To find which of 13 point defects in crystals that contain sulfur reaches a change in volume per atom of 1.227 % within 0.200 %, candidates are calculated in turn with HSE06 in the unnamed code.

Previous calculations supply the distance to the site's neighbours of all candidates, as shown in the table below.

| candidate | crystal structure | defect | mean distance to neighbours (Å) |
|---|---|---|---|
| Ga2TeS2 | I4_1md | Sb-doped, cell of 40 atoms | 2.6291 |
| Cd5S4O | I-4m2 | P-doped, cell of 30 atoms | 2.5547 |
| CdHg2Se2S | Cmc2_1 | As-doped, cell of 36 atoms | 2.5891 |
| Ag2HgSiS4 | I-42m | Ga-doped, cell of 32 atoms | 2.5060 |
| BaLaAlS4 | P2_1/m | Si-doped, cell of 28 atoms | 2.1179 |
| SnS | Pnma | Se-doped, cell of 32 atoms | 2.4731 |
| ZnS | P6_3mc | Ti-doped, cell of 32 atoms | 2.4472 |
| Mg2AlAgS4 | I-42m | Na-doped, cell of 40 atoms | 2.6635 |
| ZnAg2SnS4 | I-42m | V-doped, cell of 32 atoms | 2.2328 |
| PtS | P4_2/mmc | Al-doped, cell of 32 atoms | 2.4045 |
| BaYCuS3 | Cmcm | Zn-doped, cell of 36 atoms | 2.3445 |
| SnS2 | Fd-3m | 12.5% Si | 2.3420 |
| Ag3AsS4 | Pmn2_1 | Te-doped, cell of 32 atoms | 2.7086 |

Among point defects in crystals that contain sulfur, a larger distance to the site's neighbours has mostly gone together with a larger change in volume per atom in earlier results, and the search uses this as a guide.

Starting with Ga-doped Ag2HgSiS4, we obtain -0.466 %. The result lies below the target, so the next choice is Na-doped Mg2AlAgS4, with a larger distance to the site's neighbours of 2.6635 Å. This gives 1.110 %. This is the crystal the search was looking for, so no further candidates need to be checked.